Using PBE in GPAW, the maximum zone-centre phonon frequency without LO shift of 11 crystals of space group P3m1 is calculated one candidate at a time until one lies within 30.0 cm⁻¹ of 173.5 cm⁻¹.

The table below gives the known mean atomic mass of every candidate.

| candidate | mean atomic mass (u) |
|---|---|
| ScAlGaN3 | 30.6 |
| WSiC2 | 59.0 |
| Zn3HgTe4 | 113.4 |
| SiSnC2 | 42.7 |
| AlWN2 | 59.7 |
| YScGaN3 | 40.9 |
| In3SbAs2 | 102.7 |
| HfMoC | 95.5 |
| Zn2HgTe2S | 103.1 |
| ZnSiN2 | 30.4 |
| ZnCd3Se4 | 89.8 |

For crystals of space group P3m1, earlier results indicate that the maximum zone-centre phonon frequency without LO shift is mostly lower where the mean atomic mass is higher. The choice of candidates follows this.

1. The search begins with ZnSiN2. Its maximum zone-centre phonon frequency without LO shift is 986.1 cm⁻¹.
2. Above the target, the search moves to a higher mean atomic mass and takes Zn3HgTe4 (113.4 u). This gives 183.2 cm⁻¹.

With a result inside the tolerance, this is the crystal sought, found after two runs.